## Finding the pressure that gives Co3PtSiS2 (R-3m) a chosen lattice parameter c

The task is to find the pressure at which Co3PtSiS2 (R-3m) has a lattice parameter c of 12.9844 Å, within 0.0200 Å, using PET-OMat-S in UPET 0.3.1. The choice is limited to 0, 5, 10, 15 and 20 GPa, since runs are possible only there.

Starting at 0 GPa, the value is 13.1352 Å. 10 GPa comes next and gives 12.8730 Å. It was chosen because the value so far is too high and pressure usually shortens the lattice parameters.

The last two runs, joined by a straight line, point to about 5.8 GPa. At 5 GPa, the nearest available setting, the value is 12.9875 Å. This meets the target of 12.9844 Å within the tolerance after three runs.